# Setting the share of P replaced by As for a target mean nearest-neighbour distance in Al2GaP3 (Imm2)

Which share of P replaced by As brings the mean nearest-neighbour distance of Al2GaP3 (Imm2) to 2.358 Å, give or take 0.005 Å? Runs with MACE-MPA-0+D3(BJ) in MACE settle it. The available runs cover 0, 33.3, 66.7 and 100 % and nothing in between.

At 100 %, the first calculation yields 2.454 Å. The search began at one boundary of the settings, where the value proved too high. Moving to the only side left, it tries 33.3 % and finds 2.370 Å. That step went the right way but not far enough, so the next run goes further, to 0 %. It gives 2.357 Å. The value meets the target of 2.358 Å within the tolerance. The search is complete after three runs.

Listed below, in order of execution, are the runs that the text has just walked through.

```
share replaced (%)  mean nearest-neighbour distance (Å)
100                                               2.454
33.3                                              2.370
0                                                 2.357
```